Among 9 crystals of space group P4/nmm, I search for a band gap of 5.551 eV within 0.200 eV, using AM05 in VASP 6.6.1 for one candidate after another. The calculations start from structures previously relaxed with PBEsol. The table gives the known mean atomic mass of each candidate.

| candidate | mean atomic mass (u) |
|---|---|
| NiPd2IrGe2 | 101.5 |
| TiMnCo4Sn2 | 72.0 |
| BaClF | 63.9 |
| CaClF | 31.5 |
| ZrSiSe | 66.1 |
| PbBrF | 102.0 |
| PbIF | 117.7 |
| BaMg2Pb2 | 120.1 |
| SrClF | 47.4 |

In earlier results for crystals of space group P4/nmm, the band gap mostly falls as the mean atomic mass rises, so a higher mean atomic mass points to a smaller band gap. I picked candidates on that basis. The first candidate is PbBrF, with a band gap of 2.530 eV. That is too low, so I take a crystal with a lower mean atomic mass next: ZrSiSe, with 66.1 u. It gives 0.000 eV. The result for ZrSiSe moved away from the target, against the rule of thumb, so the mean atomic mass is not all that counts. I continue the search. Since the value is below the target, I choose CaClF, whose mean atomic mass is lower at 31.5 u. Its result is 5.588 eV. It matches the target of 5.551 eV, so the search ends with this crystal.